This search looks for the biaxial strain in its plane at which the electron affinity of ZrHfS4 (single layer) equals 5.26 eV, to within 0.01 eV. All runs are done with r2SCAN in GPAW. Only -3, -1.5, 0, +1.5 and +3 % are possible as settings for the runs.

The first setting is 0 %, and it gives 5.19 eV.

The value is too low. With only one run the direction is unknown, so the next run is at -3 %. It gives 5.33 eV.

Drawing a straight line through the last two results puts the target near -1.5 %. The next run is at -1.5 %, the nearest setting available, and gives 5.26 eV.

That lies within the tolerance around the target of 5.26 eV. The search stops here.